**Finding the biaxial strain in the (010) plane that gives W3C (Pnma) a chosen mean nearest-neighbour distance**

We want the mean nearest-neighbour distance of W3C (Pnma) to come to 2.145 Å, give or take 0.001 Å, by changing the biaxial strain in the (010) plane. Each run is a calculation with PBEsol in VASP 6.6.1. Only the following settings are available for runs: -2.4, -1.6, -0.8 and 0 %.

At -0.8 %, the starting point, the result is 2.161 Å. Here stretching a crystal usually moves its atoms apart. With the value so far too high, that places the next run at -2.4 %, and the result there is 2.145 Å. This result is close enough to the target of 2.145 Å, and we stop here after two runs.